Pressure as a control on the electron mean free path at 300 K of SnAs (rock salt)

This search looks for the pressure that brings the electron mean free path at 300 K of SnAs (rock salt) to 16.46 nm within 0.20 nm. All runs use PBEsol in the unnamed code. The available settings were limited to 0, 1.5, 3 and 4.5 GPa.

With the setting at 0 GPa, the first result is 12.55 nm. With the first setting already at the limit of the range and its result too low, every remaining candidate lies on one side. Next in line is 1.5 GPa, with a result of 13.88 nm. According to a straight line through the two latest runs, the target should be met near 4.4 GPa. The nearest setting, 4.5 GPa, gives 16.32 nm. With this value inside the tolerance, the search stops after three runs.